At which biaxial strain in the (001) plane does the in-plane stress of Al5GaN6 (Cm) come to 7.307 GPa, within 0.800 GPa? Calculations with PBE, run in VASP 6.6.1, are used to settle this. Calculations are limited to a fixed set of settings, namely -2, -1, +1 and +2 %.

A first calculation at −2 % yields −8.061 GPa. It is known that more stretching needs more tensile stress. With the value so far too low, the workflow continues on the side this indicates and calculates −1 %, which yields −3.882 GPa. The linear estimate from the last two runs is about +1.7 %. Taking the nearest available setting, +2 %, the calculation gives 7.112 GPa. The result is within the tolerance, so the workflow accepts it and stops the search.

For reference, the runs described so far are listed below in the order in which they were performed.

| strain (%) | in-plane stress (GPa) |
|---|---|
| −2 | −8.061 |
| −1 | −3.882 |
| 2 | 7.112 |